At which pressure does the minimum direct gap of Ba2HgB2O6 (R-3m) reach 1.67 eV, within 0.02 eV? Calculations with PBE+D3(BJ) in VASP 6.6.1 answer this. A relaxation with PBE preceded these calculations and fixed the structures. Calculations are available only at the following settings: 0, 2.5, 5 and 7.5 GPa.

We start at 0 GPa and obtain 1.47 eV. The opening run took the outermost setting and fell short of the target. This leaves a single direction open. Moving to 2.5 GPa gives 1.67 eV. The result is close enough to the target of 1.67 eV, and the search stops here.